For Bi4AsIO4 (C2/m), we searched for the strain along [100] under uniaxial stress that brings the density to 9.335 g/cm³, allowing a deviation of 0.006 g/cm³, using PBEsol as implemented in VASP. Runs are available at 0, +0.75, +1.5 and +2.25 % and at no other settings.

A first run at 0 % returns 9.374 g/cm³. The value so far is too high. Since stretching a crystal usually lowers its density, the next run moved to +1.5 %, which gave 9.295 g/cm³. A straight line through the last two runs reaches the target at about +0.74 %. The nearest available setting is +0.75 %, which gives 9.335 g/cm³. This is within the tolerance of the target value, so the search ends here after three runs.

The table below lists all of the runs described above, in the order in which they were carried out.

```json
[
  {"strain (%)": 0, "density (g/cm³)": 9.374},
  {"strain (%)": 1.5, "density (g/cm³)": 9.295},
  {"strain (%)": 0.75, "density (g/cm³)": 9.335}
]
```